The aim is to find the pressure that brings the volume per atom of TiCoSb (half-Heusler) to 16.69 Å³ within 0.04 Å³, using MACE-MPA-0 calculations performed in MACE. The available runs are restricted to the settings 0, 2, 4 and 6 GPa.

Starting at 0 GPa, the calculation returns 16.98 Å³. The last value was too high. Because pressure lowers the volume per atom, the search continued at 2 GPa, where the value is 16.78 Å³. The last step brought the result closer without reaching the target. A further step to 4 GPa gives 16.59 Å³. No setting meets the tolerance. The target of 16.69 Å³ lies between the results for the neighbouring settings 2 GPa and 4 GPa, but neither is close enough. The nearer of the two is 2 GPa, with 16.78 Å³. Linear interpolation between the two results reaches the target at about 2.9 GPa.